**Tuning the transverse speed of sound of CdTe (zinc blende) by share of Cd replaced by Be**

The aim is to find the share of Cd replaced by Be at which CdTe (zinc blende) has a transverse speed of sound of 1.962 km/s, to within 0.100 km/s. Calculations were carried out with PBEsol in VASP 6.6.1. Results can be obtained at 0, 25, 75 and 100 %, but not at intermediate or further settings.

At 75 %, the initial calculation yields 2.280 km/s. The result lies too high, and one run alone does not indicate the direction of change. A second calculation at 0 % yields 1.544 km/s. A straight line through the last two runs reaches the target at about 43 %. The nearest available setting, 25 %, gives 1.755 km/s. Neither 25 % nor 75 %, the two neighbouring settings whose results enclose 1.962 km/s, comes within the tolerance. The nearer result belongs to 25 % and amounts to 1.755 km/s. A linear estimate between the two points gives about 45 % for the target.